Goal for NaInO2 (R-3m): find the biaxial strain in the (0001) plane at which its Young's modulus reaches 143.34 GPa, within 1.00 GPa. We calculate this with PBEsol in Quantum ESPRESSO 7.5. The available settings are limited to 0, +1.2, +2.4 and +3.6 %, and the answer must be sought among these.

Run 1 at +2.4 % gives 133.22 GPa. Below target. A second run at 0 % should show the direction. It gives 147.25 GPa. A straight line through the last two runs hits the target at about +0.7 %. The nearest available setting is +1.2 %, which gives 140.28 GPa. Between 0 % and +1.2 %, which sit next to each other among the available settings, the result passes through 143.34 GPa, but neither run lands within the tolerance. We keep +1.2 % as the closest, at 140.28 GPa. Drawing a straight line between the two gives about +0.7 % for the target.